# A target effective hole mass among crystals of four elements

We have 8 crystals of four elements and want one whose effective hole mass is 1.671 mₑ, plus or minus 0.060 mₑ. One candidate at a time, we calculate it with PW91 in PySCF 2.15.1. Just so it's clear, the relaxation of the structures was done earlier, with PBEsol. Each candidate's band gap is already known from earlier calculations, and the table shows them.

```
candidate	structure	band gap (eV)
Cs2SnPbI6	P4/mmm	0.61
YAl2GaN4	P-42m	1.86
CdSiCS	P3m1	0.68
GePbSeS	Pmc2_1	0.76
Tl2SnPbI6	P4/mmm	0.48
AlIn2SbP2	Imm2	0.32
SrTi2PbO6	P4mm	1.87
ScAl2GaN4	P-42m	3.00
```

Earlier results for crystals of four elements show that those with a larger band gap mostly have a larger effective hole mass. That gives us a way to choose the next candidate.

Let's begin with CdSiCS. Its effective hole mass is 0.467 mₑ. We're under the target, so the next candidate should have a larger band gap. ScAl2GaN4 has 3.00 eV, and it comes out at 2.326 mₑ. The linear estimate says a band gap of about 2.18 eV. The best match left is SrTi2PbO6, with 1.87 eV, and it comes out at 1.516 mₑ. So where does that leave us? Going by the results so far and the rule we used to steer the search, the crystal we want should have a band gap somewhere between 1.87 eV and 3.00 eV. None of the candidates we haven't tried yet falls in that window. The closest we got was SrTi2PbO6, at 1.516 mₑ, so after three runs this is where the search ends without a match.